**Adjusting the share of Zr replaced by Hf to set the mean nearest-neighbour distance of ZrN (rock salt)**

We seek the share of Zr replaced by Hf at which ZrN (rock salt) has a mean nearest-neighbour distance of 2.253 Å, to within 0.001 Å, and determine it with PBEsol calculations in VASP. For this question the available settings are 0, 25, 50 and 75 %, and the answer must be drawn from among them.

A first calculation at 50 % yields 2.261 Å.

This is too high, and a single run does not tell us in which direction to move, so a second run is made at 75 %. It gives 2.253 Å. That is within the tolerance, and the search stops here.